### Selection by reflectance at 589 nm within a set of crystals that contain oxygen

Using SCAN in VASP 6.6.1, we calculated the reflectance at 589 nm for one candidate at a time in order to find which of 9 crystals that contain oxygen reaches 14 % within 1 %. Prior to these calculations, all structures were relaxed with r2SCAN.

Prior calculations have established the band gap of all the candidates, and we summarise them as follows.

\begin{tabular}{lr}
\hline
candidate & band gap (eV) \\
\hline
Sr2SiGeO6 (P4/mmm) & 1.764 \\
ReW3O12 (I4mm) & 0.000 \\
GaCd2AgO4 (I-42m) & 0.000 \\
Sr2SiGeO6 (Pmma) & 1.579 \\
W3MoO12 (I4mm) & 0.594 \\
GaCd2AgO4 (Ama2) & 0.000 \\
SrGeO3 (cubic perovskite) & 0.718 \\
SrSiO3 (cubic perovskite) & 3.587 \\
CrW3O12 (I4mm) & 0.000 \\
\hline
\end{tabular}

Earlier data for crystals that contain oxygen suggest that the band gap and the reflectance at 589 nm vary in opposite directions: where the band gap is larger, the reflectance at 589 nm is mostly lower. The choice of candidates followed this pattern.

We began with Sr2SiGeO6 (Pmma), for which the reflectance at 589 nm was calculated to be 12 %. With the result below the target, the search moved to W3MoO12, whose band gap is smaller at 0.594 eV, and obtained 25 %. To lower the value, a candidate with a larger band gap was selected. SrGeO3, with 0.718 eV, gave 13 %. The target is met by SrGeO3, with a value of 13 %, after three runs.